The task was to determine at which strain along [0001] under uniaxial stress Ti2Ta3Nb3C4 (P3m1) has a volume per atom of 13.37 Å³ to within 0.01 Å³. I answered it with PBEsol runs in VASP. Only the settings -1.5, -1, -0.5 and 0 % are open to me for calculations.

I started at -0.5 % and obtained 13.41 Å³. So far the result is too high. It is known that stretching a crystal usually gives it more volume. On that basis I continued with -1 %, which gave 13.37 Å³. The result lies within the tolerance of the target, so no further runs are needed.